Which of 11 crystals of space group Pmmm has a maximum zone-centre phonon frequency without LO shift of 290.4 cm⁻¹, within 20.0 cm⁻¹? To answer this, the maximum zone-centre phonon frequency without LO shift of one candidate after another is calculated with MACE-MPA-0 in MACE. For each candidate, the mean nearest-neighbour distance has been computed before. The following table lists these values.

| candidate | mean nearest-neighbour distance (Å) |
|---|---|
| HfTi2VO8 | 1.98 |
| Mn2Ni3Pt3 | 2.62 |
| TiCoCu2 | 2.43 |
| HfTi3C2N2 | 2.16 |
| Hf4CO3 | 2.24 |
| Hf2SiGe | 2.72 |
| Lu2CoPtC2 | 2.06 |
| Ga2Ni3Ag3 | 2.63 |
| Zr2TiNbN4 | 2.21 |
| Co2PdRuSi8 | 2.34 |
| TaNbV2Si4 | 2.53 |

Earlier results for crystals of space group Pmmm show that those with a larger mean nearest-neighbour distance mostly have a lower maximum zone-centre phonon frequency without LO shift. This trend guides the choice of the next candidate.

1. We begin with Lu2CoPtC2, for which the calculation gives 950.3 cm⁻¹.
2. Since the last result is too high, Hf2SiGe is chosen next for its larger mean nearest-neighbour distance of 2.72 Å. The calculation gives 292.9 cm⁻¹.

The result falls within the tolerance, so this crystal is the one sought, found after two runs.